### Locating a target band gap within a set of crystals of three elements

Among 9 crystals of three elements, we searched for one with a band gap of 0.4 eV, within 0.1 eV, calculating one candidate at a time with VASP 6.6.1 at the HSEsol level. Structural relaxation preceded these calculations and was done with PBEsol. For every candidate, the mean atomic mass was available beforehand and is given below.

| candidate | structure | mean atomic mass (u) |
|---|---|---|
| In4BiP3 | I-42m | 95.15 |
| CsKSe3 | Cm | 81.78 |
| ScInF6 | R-3 | 34.22 |
| ZnGeO2 | Pmc2_1 | 42.50 |
| Sr3GeO | Pm-3m | 70.30 |
| NaInS2 | R-3m | 50.48 |
| Ca2PI | R-3m | 59.51 |
| Ti3GeO8 | Cm | 28.69 |
| Mg3Te2Se | P3m1 | 67.85 |

The choice among the candidates is guided by earlier results for crystals of three elements, in which a higher mean atomic mass mostly came with a smaller band gap.

The first candidate is Ti3GeO8, with a calculated band gap of 4.0 eV. Being too high, this led us to a candidate with a higher mean atomic mass, namely Mg3Te2Se (67.85 u), for which the calculation gives 2.6 eV. With the result above the target, we turned to CsKSe3, whose mean atomic mass of 81.78 u is higher, and found 1.4 eV. A linear estimate from the last two results places the target near a mean atomic mass of 93.39 u. The closest remaining candidate is In4BiP3, with 95.15 u. It gives 0.4 eV. The search therefore ends with this crystal, which is the one that was sought.